This search determines the strain along [110] under uniaxial stress that brings the minimum direct gap of PbTiO3 (P4mm) to 2.880 eV (tolerance 0.004 eV). Each run is a PBE calculation in Quantum ESPRESSO. Runs are available only at -0.75, 0, +0.75 and +1.5 %.

At 0 %, the starting point, the result is 2.911 eV. This is too high, and one run does not show which way to go, so a second run is made at -0.75 %. It gives 2.882 eV. This is within the tolerance, and the search ends.